At which pressure does ZrTi9Ge6 (Amm2) have a volume per atom of 16.1 Å³, within 0.1 Å³? The calculations below, done with PBE in SIESTA, answer this. We can only run the calculations at 0, 3, 6 and 9 GPa.

Run one, at 9 GPa: 15.7 Å³. The value so far is too low. Since pressure lowers the volume per atom, the next run was 3 GPa, which gave 16.4 Å³. Drawing a straight line through the last two results puts the target near 5.6 GPa. I ran the nearest setting, 6 GPa, and got 16.0 Å³. That is close enough to 16.1 Å³, so no further runs are needed.